The question to be answered is which of 11 crystals of four elements has an elastic constant C12 of 39.71 GPa, within 2.00 GPa. The elastic constant C12 is calculated for one candidate at a time with GFN1-xTB in tblite 0.8.0.

The following values of the mean nearest-neighbour distance are available from earlier calculations.

| candidate | structure | mean nearest-neighbour distance (Å) |
|---|---|---|
| YGa6InN8 | P-42m | 2.00 |
| GaB4P2N3 | R3m | 1.68 |
| Al3Ga4As6P | I-4m2 | 2.45 |
| ScGa6InN8 | P-42m | 2.00 |
| In4SbAsP2 | I-42m | 2.62 |
| NbW2MoS8 | P3m1 | 2.43 |
| Al3GaInP5 | R3m | 2.42 |
| Al2Ga5As5P2 | R3m | 2.44 |
| Al3In2AsP4 | R3m | 2.42 |
| Al4GaInP6 | P3m1 | 2.41 |
| NbW3Se2S6 | P3m1 | 2.44 |

Among crystals of four elements, a larger mean nearest-neighbour distance has mostly been found to go with a lower elastic constant C12. The choice of candidates is guided accordingly.

1. The first candidate is ScGa6InN8, and its elastic constant C12 is found to be 79.19 GPa.
2. Since the result exceeds the target, the next candidate should have a larger mean nearest-neighbour distance. Al4GaInP6 is chosen (2.41 Å), and 47.98 GPa is obtained.
3. Drawing a straight line through the two most recent results places the target near a mean nearest-neighbour distance of 2.52 Å. The candidate closest to this is Al3Ga4As6P (2.45 Å), which yields 27.99 GPa.
4. This is too low, so a crystal with a smaller mean nearest-neighbour distance is taken next: Al3GaInP5, whose mean nearest-neighbour distance is 2.42 Å. It gives 46.50 GPa.
5. This is too high, so a crystal with a larger mean nearest-neighbour distance is taken next: Al2Ga5As5P2, whose mean nearest-neighbour distance is 2.44 Å. It gives 39.83 GPa.

This crystal is therefore the one sought, and the search is ended.